Using PET-OMAD-S in UPET, I look for the biaxial strain in the (0001) plane at which the mean nearest-neighbour distance of AlBAs2 (R3m) equals 2.1633 Å, within 0.0007 Å. You can choose among -2.25, -1.5, -0.75 and 0 %, since these are the settings at which runs can be done.

I begin with 0 %, which yields 2.1786 Å. The value so far is too high. Since stretching a crystal usually moves its atoms apart, I know which side to search on, and I try −1.5 % next. It gives 2.1686 Å. I fit a straight line to the last two runs and read off about −2.30 %. The run at −2.25 %, the nearest available setting, gives 2.1636 Å. The result lies within the tolerance, so I am done after three runs.